The target was a mean nearest-neighbour distance of 2.093 Å for Mg5Cd2O7 (C2/m), with a tolerance of 0.002 Å, and the setting to find was the biaxial strain in the (001) plane. All runs used PET-OMat-S in UPET. The set of settings open to calculation was -3, -2, -1 and 0 %, and nothing else.

I started at 0 %, which gave 2.115 Å. The result so far was too high, and stretching a crystal usually moves its atoms apart. That pointed to -1 % as the next setting, which gave 2.105 Å. From a linear estimate based on the last two runs, the target lay at about -2.2 %. I used -2 %, the nearest setting available, and got 2.093 Å. That matched the target of 2.093 Å within the tolerance, so I stopped.